The task is to find the pressure at which NbSnPb2O6 (P4/mmm) has a mean nearest-neighbour distance of 2.173 Å, within 0.002 Å. I use AM05 in SIESTA 5.4.2 for the calculations. Keep in mind that the calculations cover just 0, 5, 10 and 15 GPa. Values in between were not computed.

My first run, at 0 GPa, gives 2.192 Å.
The value so far is too high. Since pressure usually brings the atoms closer together, I know which side to search on, and I try 10 GPa next. It gives 2.158 Å.
A straight line through the last two runs reaches the target at about 5.6 GPa. The nearest setting available is 5 GPa, and it gives 2.174 Å.
This meets the target of 2.173 Å within the tolerance, and the search stops.